For 10 crystals of space group Cm, the task is to find one whose band gap equals 0.5 eV within 0.1 eV, by calculating the band gap of single candidates in CP2K with PBE+D3(BJ). All structures were relaxed beforehand with PBEsol, and these geometries were kept for the present calculations.

For guidance, the mean atomic mass of every candidate, known in advance, is tabulated below.

```
candidate   mean atomic mass (u)
Hg5Te4Se                   159.2
SiGeSnN4                    39.4
Na3AuH4O4                   27.8
MgZn2Cd2O5                  46.0
AlInB2Sb4                   81.3
AlIn5As2P4                  72.9
Mg2Al3GaO8                  23.4
SiGe3Sn2                    80.6
Al3GaO6                     24.7
AlGaInP3                    50.7
```

For crystals of space group Cm, earlier results indicate that the band gap is mostly smaller where the mean atomic mass is higher. The candidates are chosen on this basis.

AlGaInP3 was calculated first and yielded 1.6 eV.

Since the value was above the target, AlInB2Sb4 was tried next, with a higher mean atomic mass of 81.3 u. The result was 0.0 eV.

Joining the last two results by a straight line, the target corresponds to a mean atomic mass of approximately 71.7 u. The calculation for AlIn5As2P4, the nearest remaining candidate at 72.9 u, gave 0.5 eV.

With this result inside the tolerance, the search among the crystals was concluded after three runs.